Longitudinal speed of sound across a set of crystals that contain arsenic

We search 11 crystals that contain arsenic for a longitudinal speed of sound of 3.7 km/s, within 0.1 km/s, calculating one candidate at a time with PET-OMat-S in UPET. The table below lists the mean nearest-neighbour distance of each candidate from earlier calculations.

<table>
<tr><th>candidate</th><th>mean nearest-neighbour distance (Å)</th></tr>
<tr><td>Mg2Si2As3P (C2)</td><td>2.3871</td></tr>
<tr><td>K5Cd2As3 (I4/mmm)</td><td>3.2162</td></tr>
<tr><td>BAs (zinc blende)</td><td>2.0863</td></tr>
<tr><td>Al5Ga3As5N3 (Cm)</td><td>2.1655</td></tr>
<tr><td>AlGa5As4P2 (P1)</td><td>2.4200</td></tr>
<tr><td>Al7As5P2 (R3m)</td><td>2.4376</td></tr>
<tr><td>K4MgAsP (R3m)</td><td>2.9662</td></tr>
<tr><td>Zr4Co4Sb3As (P-43m)</td><td>2.6033</td></tr>
<tr><td>Al4SbAsP2 (Cm)</td><td>2.4326</td></tr>
<tr><td>Ge2SnAs (Pmm2)</td><td>2.8047</td></tr>
<tr><td>Ga2SbAs (Pmn2_1)</td><td>2.5370</td></tr>
</table>

Among crystals that contain arsenic, a larger mean nearest-neighbour distance has mostly gone with a lower longitudinal speed of sound in earlier results, and the search uses this as a guide.

A first calculation for Al7As5P2 gives 6.2 km/s. The result exceeds the target. The next candidate therefore has a larger mean nearest-neighbour distance: K5Cd2As3 (3.2162 Å), which gives 3.3 km/s. The value is too low, so we turn to K4MgAsP, whose mean nearest-neighbour distance is smaller at 2.9662 Å. Its result is 3.8 km/s. The crystal matches the target value 3.7 km/s within the tolerance, which ends the search.